# Search among crystals of space group Pm for a set effective hole mass

Search among 11 crystals of space group Pm for an effective hole mass of 0.7 mₑ, tolerance 0.1 mₑ. Method: PBEsol in VASP, one candidate per run. Minimum direct gap for each candidate, known from earlier calculations:

| candidate | minimum direct gap (eV) |
|---|---|
| Sc4AlIn3N8 | 1.242 |
| Si4GePbN8 | 1.643 |
| V3Ga3N8 | 0.922 |
| MgZn5Se3S3 | 1.517 |
| Mg2ZnCdSe4 | 1.331 |
| Tl2S3N2O3 | 0.989 |
| Mg3Zn3W2N8 | 3.151 |
| ScAlIn2N4 | 0.975 |
| InAlN2 | 1.801 |
| Si5Ge | 0.533 |
| BaSrIn2As2 | 0.803 |

Earlier results for crystals of space group Pm show that a larger minimum direct gap mostly goes with a larger effective hole mass. This guides the choice. Start: BaSrIn2As2, with an effective hole mass of 0.2 mₑ. The result is below target. We move to a larger minimum direct gap and pick Mg2ZnCdSe4 (1.331 eV). Result: 0.3 mₑ. Below target. Next candidate: InAlN2, whose minimum direct gap is larger at 1.801 eV. Result: 0.7 mₑ. This is the crystal in question, and the search is done.